Matching a desired density of states near the Fermi level within a set of crystals of space group R-3m

This search goes through 9 crystals of space group R-3m to find one with a density of states near the Fermi level of 0.43 states/eV per atom within 0.04 states/eV per atom. The calculations use PBEsol in GPAW 26.7.0, one crystal at a time. These calculations start from structures that had previously been relaxed with LDA. To guide the choice, the table below gives the known mean atomic mass of every candidate.

```
candidate	mean atomic mass (u)
W2N	127.2
NbCrN2	43.2
MnNi	56.8
Mo2N	68.6
Si2CN	20.5
Ti2CN	30.4
Fe3Rh	67.6
TiMo	71.9
ScBN2	20.9
```

For crystals of space group R-3m, previous results indicate that the density of states near the Fermi level is mostly higher where the mean atomic mass is higher. This trend is used to choose candidates.

The search begins with Ti2CN. Its calculated density of states near the Fermi level is 0.32 states/eV per atom. This is too low, so a crystal with a higher mean atomic mass is next: MnNi, whose mean atomic mass is 56.8 u. It gives 1.56 states/eV per atom. A straight line through the last two results places the target at a mean atomic mass of about 32.7 u. The closest remaining candidate is NbCrN2 (43.2 u), which gives 0.49 states/eV per atom. The search was stopped after three runs. Its rule, together with the values obtained, points to a mean atomic mass somewhere between 30.4 u and 43.2 u, and no untried candidate lies there. The closest result was the one for NbCrN2, which gave 0.49 states/eV per atom.